The question is which pressure brings the lattice parameter c of GaN (wurtzite) to 5.149 Å, within 0.003 Å. Runs with Stillinger-Weber in LAMMPS 22 Jul 2025 are used to find it. The calculations are available only at the following settings: 0, 2.5, 5 and 7.5 GPa.

Starting at 0 GPa, the calculation returns 5.210 Å. It is known that pressure usually shortens the lattice parameters. With the current value too high, this fixes the side on which the next setting lies. The run at 5 GPa gave 5.169 Å. A linear estimate puts the target at roughly 7.4 GPa. The nearest setting, 7.5 GPa, gives 5.150 Å. The result meets the target of 5.149 Å within the tolerance. No further run is needed, and the search ends after three runs.